On the share of O replaced by S at which W2MoO9 (Cmmm) attains a set density

Target: a density of 3.837 g/cm³ for W2MoO9 (Cmmm), within 0.030 g/cm³, reached by adjusting the share of O replaced by S. Each run is a PBEsol calculation in VASP. Calculations are possible at 0, 33.3, 66.7, 88.9 and 100 % and at no other setting.

At 33.3 %, the first result is 4.992 g/cm³. Too high. Since one run does not show which way to go, 0 % is tried next and gives 5.598 g/cm³. A straight line through the last two runs reaches the target at about 97 %. The nearest available setting, 100 %, gives 3.818 g/cm³. This result lies within the tolerance, so no further runs are needed. Total: three runs.

The runs are collected in the following table, in the order in which they were carried out.

| share replaced (%) | density (g/cm³) |
|---|---|
| 33.3 | 4.992 |
| 0 | 5.598 |
| 100 | 3.818 |